# Exercise: the pressure that gives ZrHf (WC type) a chosen mean nearest-neighbour distance

The mean nearest-neighbour distance of ZrHf (WC type) is to reach 3.099 Å, within 0.002 Å, by a suitable choice of pressure. Calculations with PBEsol in ABINIT find it. Only the settings 0, 1.5, 3 and 4.5 GPa can be used for runs.

At 1.5 GPa, the first run gives 3.111 Å. So far the result is too high, and pressure usually brings the atoms closer together. This points to 3 GPa, which gives 3.099 Å. Close enough to 3.099 Å, within the tolerance. Done.